At which pressure does the mean nearest-neighbour distance of Y8Te3SO8 (P4/mmm) come to 2.3979 Å, within 0.0030 Å? We settle this by calculations with PET-OMAD-S+D3(BJ) in UPET. Calculations are available only at the following settings: 0, 2, 4 and 8 GPa.

The first run, at 8 GPa, gives 2.3684 Å.
The value so far is too low. Since pressure usually brings the atoms closer together, the next setting to try is 4 GPa, which gives 2.3896 Å.
Following a straight line through the previous two results leads to about 2.4 GPa, so the next run is at 2 GPa. It gives 2.4031 Å.
The search ends without a match. The target of 2.3979 Å lies between the results for 2 GPa and 4 GPa, two neighbouring settings, yet neither is close enough. Of the two, 2 GPa comes nearest, with 2.4031 Å. Interpolating linearly between them places the target at roughly 2.8 GPa.